### Strain along [100] under uniaxial stress and the minimum direct gap of LiGaO2 (P4/mmm)

The strain along [100] under uniaxial stress required for LiGaO2 (P4/mmm) to have a minimum direct gap of 0.645 eV, within a tolerance of 0.006 eV, is found through a series of PBE calculations in CP2K. Calculations are available only at the settings -3.6, -2.4, -1.2 and 0 %.

A first calculation at 0 % yields 0.677 eV. The value from the first run, made at the end of the available range, is too high. The search accordingly moves to the settings that remain on one side, beginning with -1.2 %, which gives 0.659 eV. A straight line through the last two runs reaches the target at about -2.1 %. The nearest available setting is -2.4 %, which gives 0.629 eV. No available setting meets the target within the tolerance. The target of 0.645 eV lies between the results for the neighbouring settings -2.4 % and -1.2 %, but neither result is close enough. The nearest is -1.2 %, with 0.659 eV, and a linear interpolation between the two reaches the target at about -1.8 %.